### The pressure at which LiNbO3 (R-3c) reaches a given lattice parameter c

The question here is what pressure brings the lattice parameter c of LiNbO3 (R-3c) to 13.498 Å, within 0.010 Å. Runs with PBEsol in VASP are used to find it. The data set contains runs for 0, 2.5, 5 and 10 GPa, and for no other settings.

The first setting tried is 0 GPa, and the result is 13.637 Å.

The value so far is too high. Since pressure usually shortens the lattice parameters, the next run uses 5 GPa, which gives 13.500 Å. The result is within the tolerance, so the search stops here.